For Si3Ge3N8 (C2), the share of Si replaced by Sn required to bring the lattice parameter b to 6.670 Å, within 0.030 Å, was established by a series of PBE calculations with VASP. The search is limited to the values 0, 33.3, 66.7 and 100 %, at which calculations can be performed.

A first run at 33.3 % gave 6.804 Å. The first result is above the target, so a second point at 66.7 % was calculated to find the direction of change. A value of 6.955 Å was obtained. From a straight line through the two most recent points, the target is expected at about 4 %. The run at 0 %, the nearest available setting, yielded 6.686 Å. Agreement within the tolerance was thereby reached after three runs, and the search was ended.